**Search among crystals of space group P-4m2 by Young's modulus**

Among 14 crystals of space group P-4m2, a crystal with a Young's modulus of 204.35 GPa within 10.00 GPa is sought. The Young's modulus is calculated for one candidate at a time, with LDA in VASP. Values of volume per atom from earlier calculations are available for all candidates. They are given below.

| candidate | volume per atom (Å³) |
|---|---|
| InAlSb2 | 31.1 |
| Al3BSb4 | 25.8 |
| ZnHg3Te4 | 31.9 |
| CuAgBr2 | 23.9 |
| Al2PN | 14.5 |
| MgHgSe2 | 26.7 |
| GaInN2 | 13.0 |
| Al3InSb4 | 29.9 |
| CsKMgSe2 | 32.1 |
| B2AsN | 9.3 |
| SiGeS4 | 20.4 |
| In2SbP | 29.0 |
| GaAlSb2 | 28.3 |
| SiSnC2 | 12.7 |

The choice is guided by earlier results for crystals of space group P-4m2, in which a larger volume per atom mostly came with a lower Young's modulus.

The first candidate is B2AsN, with a calculated Young's modulus of 429.42 GPa. As the last value lies above the target, CuAgBr2, with a larger volume per atom of 23.9 Å³, follows. It yields 20.06 GPa. As the last value lies below the target, SiSnC2, with a smaller volume per atom of 12.7 Å³, follows. It yields 307.84 GPa. The last two results, joined by a straight line, point to a volume per atom of about 16.7 Å³. The candidate Al2PN, with 14.5 Å³, lies closest and gives 158.06 GPa. From a straight line through the two most recent points, a volume per atom of about 13.9 Å³ is expected to meet the target. Among those left, GaInN2 (13.0 Å³) is nearest, and its result is 200.97 GPa. This result is close enough to 204.35 GPa, and the crystal is taken as the one sought. In total, five runs were made.